For Sc3InN4 (C2/m), which share of Sc replaced by Al brings the formation energy to -1.382 eV/atom? We accept a result within 0.030 eV/atom. Calculations are done with PET-OMat-S, using UPET. The available settings are 0, 33.3, 66.7 and 100 %. No other values can be run.

At 33.3 %, the first run gives -1.131 eV/atom. That is above the target. A single run cannot tell the direction, so we also try 100 %. It gives -0.750 eV/atom.

That step went the wrong way. A run on the other side, at 0 %, gives -1.389 eV/atom. The result lies within the tolerance, so the search is over.